To find the pressure at which the mean nearest-neighbour distance of Li8HfO6 (R-3) comes to 1.8889 Å within 0.0030 Å, we ran PBEsol calculations in VASP. Calculations could be set up at 0, 3, 6, 9 and 12 GPa and at no other settings.

A first run was made at 0 GPa and gave 1.9264 Å.

Because pressure usually brings the atoms closer together and the last result was too high, the next setting followed directly: 3 GPa. Its run gave 1.9070 Å.

Drawing a straight line through the last two results put the target near 5.8 GPa. The closest setting we could use was 6 GPa. It gave 1.8900 Å.

With that, the target was met and the search was closed.